At which strain along [001] under uniaxial stress does the volume per atom of CaF2 (fluorite) reach 13.54 Å³, within 0.01 Å³? I answer this with PBEsol calculations in VASP. Runs are available at 0, +1, +2 and +3 % and at no other settings.

Run one, at 0 %: 13.32 Å³.

Result so far: too low. It is known that stretching a crystal usually gives it more volume, which points to +1 %. That run gives 13.39 Å³.

Fitting a straight line to the last two runs, I expect the target near +3.1 %. The run at +3 %, the nearest option, gives 13.54 Å³.

This meets the target within the tolerance, which ends the search after three runs.